### Minimum optical phonon frequency of GeO2 (rutile) as a function of biaxial strain in the (001) plane

Which biaxial strain in the (001) plane gives GeO2 (rutile) a minimum optical phonon frequency of 147.41 cm⁻¹, within 0.50 cm⁻¹? Runs with PBE in VASP 6.6.1 settle it. Calculations can be done at -2, -1, 0, +1 and +2 % and at no other setting.

Starting at 0 % gives 151.08 cm⁻¹. The result is too high, and a single run cannot tell which way to move. At -1 % it is 148.88 cm⁻¹. By a straight line through the last two points, the target lies at about -1.7 %. -2 % is the nearest setting and gives 147.61 cm⁻¹. The result lies within the tolerance, so no further run is needed.